### A hunt through crystals that contain boron for a target minimum direct gap

The search is for one of 10 crystals that contain boron with a minimum direct gap of 2.27 eV, give or take 0.30 eV. Each candidate is calculated in turn with AM05 in ABINIT 10.8.3. From previous calculations, the candidates have these values of mean nearest-neighbour distance:

<table>
<tr><th>candidate</th><th>mean nearest-neighbour distance (Å)</th></tr>
<tr><td>BN (wurtzite)</td><td>1.559</td></tr>
<tr><td>AlBSbP (P3m1)</td><td>2.156</td></tr>
<tr><td>BN (zinc blende)</td><td>1.561</td></tr>
<tr><td>BP (zinc blende)</td><td>1.958</td></tr>
<tr><td>BN (NiAs type)</td><td>1.747</td></tr>
<tr><td>YAlBN3 (P3m1)</td><td>1.788</td></tr>
<tr><td>BN (rock salt)</td><td>1.739</td></tr>
<tr><td>GaBSbP (P3m1)</td><td>2.149</td></tr>
<tr><td>InBSbP (P3m1)</td><td>2.200</td></tr>
<tr><td>AlInBN3 (P3m1)</td><td>1.758</td></tr>
</table>

The choice is guided by a pattern seen earlier in crystals that contain boron. Those whose mean nearest-neighbour distance is larger mostly have a smaller minimum direct gap. We start with GaBSbP, which comes out at 0.86 eV. Since the value falls short, we look for a smaller mean nearest-neighbour distance and choose YAlBN3, with 1.788 Å. Its result is 2.18 eV. This is the crystal we were looking for.